### PtGe2Se3S3 (single layer): the biaxial strain in its plane required for a given band gap

What biaxial strain in its plane brings the band gap of PtGe2Se3S3 (single layer) to 0.68 eV, within 0.01 eV? This was settled by calculations with PBE, using the unnamed plane-wave code. The answer has to be looked for among 0, +0.5, +1 and +2 %, since runs are possible at these settings only.

A first run was made at 0 % and gave 0.57 eV. Since the first run already used an extreme setting and its value came out too low, the search could only continue in one direction. The next run was made at +1 %, which gave 0.64 eV. A straight line through the last two runs reaches the target at about +1.57 %. The nearest available setting, +2 %, was run next and gave 0.70 eV. No setting was found that meets the tolerance. The target of 0.68 eV lies between the results for the neighbouring settings +1 % and +2 %, but neither is close enough. The closest is +2 %, with 0.70 eV. A straight line between the two results reaches the target at about +1.67 %.